Finding the biaxial strain in the (0001) plane that gives Si4GeSnC4 (R3m) a chosen density

At which biaxial strain in the (0001) plane does the density of Si4GeSnC4 (R3m) reach 4.299 g/cm³, to within 0.010 g/cm³? Calculations with PBE in VASP are used to find out. Runs are possible at -0.8, 0, +0.8 and +1.6 % and at no other settings.

The search starts at +1.6 %. The result there is 4.274 g/cm³. As things stand the result is too low. We know that stretching a crystal usually lowers its density, and this points towards 0 %. That setting gives 4.379 g/cm³. Since the target falls between the values at 0 % and +1.6 %, we try +0.8 %, which lies in between, and obtain 4.323 g/cm³. No available setting meets the tolerance. The neighbouring settings +0.8 % and +1.6 % give results on either side of 4.299 g/cm³, and the closest is +0.8 %, at 4.323 g/cm³. Interpolating linearly between them, the target would be reached at roughly +1.19 %.